This search concerned the thickness of a film with (110) faces needed for AlAs (zinc blende) to reach a mean nearest-neighbour distance of 2.4288 Å, within 0.0006 Å. The mean nearest-neighbour distance was calculated with PBEsol+D3(BJ)-ATM, using the unnamed plane-wave code. Runs were possible at 4.1, 10.1, 16.2 and 22.3 Å and at no intermediate or further settings.

The search began at 10.1 Å, which gave 2.4261 Å. The value was too low. Since one run alone did not show which way to go, a second run followed at 22.3 Å, giving 2.4304 Å.

The runs at 10.1 Å and 22.3 Å lay on either side of the target, so 16.2 Å was tried next. The result was 2.4288 Å. This met the target within the tolerance, which concluded the search.